Out of 15 crystals of space group P-3m1, we want the one with a volume per atom of 12.367 Å³, within 0.800 Å³. Calculations use PBEsol in VASP and treat one candidate at a time. As a guide we use the mean atomic mass, known for all candidates and listed below.

| candidate | mean atomic mass (u) |
|---|---|
| Ba2CoCuO6 | 49.31 |
| NiIr | 125.46 |
| Y3Mg2Sn | 72.34 |
| Ce2O3 | 65.65 |
| FeNiTe2 | 92.43 |
| Bi2SbTe3 | 153.75 |
| CuAuPd2Sn2 | 118.46 |
| K2IrF6 | 42.71 |
| YScTi2O6 | 32.56 |
| Mg2Au3 | 127.90 |
| Mg2CdBi2 | 115.80 |
| BaGa2H2 | 55.76 |
| SrMg2Sb2 | 75.95 |
| Hf3TiNb2N6 | 71.10 |
| NaInB2C2 | 30.58 |

For crystals of space group P-3m1, earlier results suggest a simple rule: a higher mean atomic mass usually means a larger volume per atom. We let this rule steer the search.

The first calculation, for Bi2SbTe3, gives 31.176 Å³.

The value exceeds the target, so Ba2CoCuO6, with a lower mean atomic mass of 49.31 u, comes next and gives 13.194 Å³.

A straight line through the last two results puts the target at a mean atomic mass of about 44.51 u. Of the crystals left, K2IrF6 comes nearest (42.71 u), and it gives 14.725 Å³.

Here the trend breaks down: K2IrF6 ends up further from the target. We keep in mind that the mean atomic mass is only a rough guide and continue. Being too high, the result points towards a lower mean atomic mass. The choice falls on NaInB2C2 (30.58 u), which gives 10.857 Å³.

From the last two results, a linear estimate gives a mean atomic mass of about 35.32 u. Among the crystals not yet calculated, YScTi2O6 is closest with 32.56 u. Its result is 11.931 Å³.

With 11.931 Å³, YScTi2O6 is close enough to 12.367 Å³. The search took five runs.